The task is to find, among 12 crystals of space group C2/m, one with a minimum direct gap of 1.18 eV, within 0.20 eV. Candidates are calculated one by one with PBE+D3(BJ) in Quantum ESPRESSO.

The mean atomic mass is known for every candidate. It is given below:

```
candidate  mean atomic mass (u)
Li2P3                      21.4
LiBiCl4                    59.6
Sb2S3                      67.9
InBiSe3                   112.1
MgZnH4O4                   15.8
ZnCd3Cl8                   57.2
CuPH2O2                    21.4
ZnPS3                      38.5
InSbS3                     66.6
Mg2BrCl3                   39.1
AlCl3                      33.3
CuBiCl4                    69.1
```

Among crystals of space group C2/m, those with a higher mean atomic mass mostly have a smaller minimum direct gap. We use this trend to choose the next candidate.

For the first candidate, AlCl3, the minimum direct gap is 5.20 eV. The result is above the target, so we pick a crystal with a higher mean atomic mass. This is CuBiCl4, with 69.1 u. It yields 0.67 eV. The last two results, joined by a straight line, suggest a mean atomic mass of about 65.1 u. Next is InSbS3, whose mean atomic mass of 66.6 u comes nearest. It gives 1.22 eV. Its result meets the target of 1.18 eV. This crystal is the answer.